# Which of the crystals that contain indium has the transverse speed of sound we want

I looked for a crystal with a transverse speed of sound of 5.35 km/s, within 0.06 km/s, among 14 crystals that contain indium, working through them one at a time with PBEsol in Quantum ESPRESSO. The mean atomic mass, which did not need calculating, is given for each candidate in the table below.

\begin{tabular}{lr}
\hline
candidate & mean atomic mass (u) \\
\hline
AlIn3P4 (P-43m) & 61.9 \\
AlIn3N4 (P-43m) & 53.4 \\
TaInPt (half-Heusler) & 163.6 \\
Cs2RbInF6 (Fm-3m) & 58.0 \\
AlIn3As4 (P-43m) & 83.9 \\
Al4GaInP6 (C222) & 39.9 \\
GaInBP3 (P3m1) & 48.0 \\
GaInO3 (R-3) & 46.5 \\
Ti3InN (Pm-3m) & 54.5 \\
In3BP4 (P-43m) & 59.9 \\
GaIn2N3 (Immm) & 56.9 \\
Ga3InN4 (P-43m) & 47.5 \\
InB3N4 (P-43m) & 25.4 \\
InN (zinc blende) & 64.4 \\
\hline
\end{tabular}

The choice was guided by earlier results for crystals that contain indium, where those with a higher mean atomic mass mostly have a lower transverse speed of sound.

To begin with I took Cs2RbInF6, which gave 1.54 km/s. This was too low, which called for a lower mean atomic mass. I chose InB3N4 at 25.4 u, and the result was 5.34 km/s. That makes this crystal the one being looked for, and the search stops here.